The question is which of 11 crystals of space group Cm that contain nitrogen has a minimum direct gap of 2.2 eV, to within 0.1 eV. Candidates are calculated one after the other with LDA in CP2K. Before these calculations, all structures had been relaxed with PBE. The mean atomic mass of each candidate needs no new calculation. It is given in the table below.

| candidate | mean atomic mass (u) |
|---|---|
| ScAlGa2N4 | 33.4 |
| Al3GaIn4N8 | 45.1 |
| Al5GaN6 | 24.1 |
| Al3Ga5N8 | 33.9 |
| Sc2AlGaIn2N6 | 41.7 |
| Y2Al3GaN6 | 34.4 |
| ScAl3In4N8 | 43.6 |
| Sc3AlB2N6 | 22.3 |
| Y2ScInN4 | 49.2 |
| Al3Ga3In2N8 | 39.5 |
| Sc2AlIn2BN6 | 36.8 |

Earlier work on crystals of space group Cm that contain nitrogen links the mean atomic mass to the minimum direct gap inversely. Where the mean atomic mass is higher, the minimum direct gap mostly falls. This guides the selection.

Al3GaIn4N8 is calculated first. The result is 0.7 eV. Too low a value calls for a lower mean atomic mass. The candidate ScAlGa2N4, with 33.4 u, is calculated next and gives 2.5 eV. The last two results define a straight line that meets the target at a mean atomic mass near 35.3 u. The candidate Y2Al3GaN6, with 34.4 u, comes closest. The calculation gives 2.2 eV. This crystal meets the target of 2.2 eV within the tolerance. Three runs were needed in total.